Target: a band gap of 0.407 eV, within 0.100 eV, for one of 10 crystals of two elements. Calculations are done one at a time with LDA in GPAW with local orbitals. Geometries come from an earlier relaxation with r2SCAN+D3(BJ).

For each candidate the table gives the mean atomic mass, which is known beforehand.

```
candidate  structure  mean atomic mass (u)
HfSe2      CdI2 type                112.14
HfCl4           P2/c                 64.06
HgTe          P3_221                164.09
BiS2        P6_3/mmc                 91.03
SnF4          I4/mmm                 38.94
HfS2       CdI2 type                 80.87
ZrCl4           P2/c                 46.60
InS              R3m                 73.44
PtS2       CdI2 type                 86.40
HfTe2      CdI2 type                144.56
```

Among crystals of two elements, a higher mean atomic mass mostly goes with a smaller band gap, according to earlier results. The choice follows this.

Starting with HfS2, the band gap comes out at 0.847 eV. To bring the value down, BiS2 is chosen (mean atomic mass 91.03 u, higher). Result: 0.000 eV. Drawing a straight line through the two latest points gives a mean atomic mass of roughly 86.15 u. PtS2, with 86.40 u, is nearest and yields 0.469 eV. Match found. The search ends with this crystal.